### Adjusting biaxial strain in the (001) plane to reach a target density in Ni3Pt (Cu3Au type)

At which biaxial strain in the (001) plane does the density of Ni3Pt (Cu3Au type) reach 12.809 g/cm³, within 0.010 g/cm³? Calculations with MEAM in LAMMPS answer the question. Calculations are available only at 0, +0.75, +1.5 and +2.25 %.

At 0 %, the first calculation gives 12.885 g/cm³.

The value found up to this point is too high. Stretching a crystal usually lowers its density, so the search moves to +1.5 %, where the result is 12.726 g/cm³.

The last two runs, joined by a straight line, point to about +0.72 %. The nearest setting on offer is +0.75 %. It gives 12.805 g/cm³.

The target is reached within the tolerance, and the search finishes here.